Using GPAW 26.7.0 with HSE06@PBE, a series of runs is made to locate the share of Si replaced by Ge at which the band gap of SiO2 (P4_12_12) matches 7.46 eV to within 0.10 eV. Note on method: the structures were relaxed with PBEsol ahead of, and independently of, the calculations reported here. The set of permitted settings is limited to 0, 25, 50, 75 and 100 %, and any run must use one of these.

At 50 %, the starting point, the result is 6.32 eV.
That is too low, but which way to go is not yet known from one run. A trial at 25 % gives 6.74 eV.
The last step went the right way but not far enough, so the next run is at 0 %, further on. It gives 7.41 eV.
The result is within tolerance, which concludes the search.